Calculations with PBEsol in Quantum ESPRESSO 7.5 were used to determine the pressure at which the Poisson's ratio of Sc (hcp) reaches 0.260, within 0.001. No settings other than 0, 2, 4 and 6 GPa were considered in the calculations.

The search is started at 4 GPa, where 0.270 is obtained.

The value is too high. Since one run does not show which way to go, a second run is made at 2 GPa. It gives 0.260. The target of 0.260 is met at 2 GPa, with 0.260, after two runs.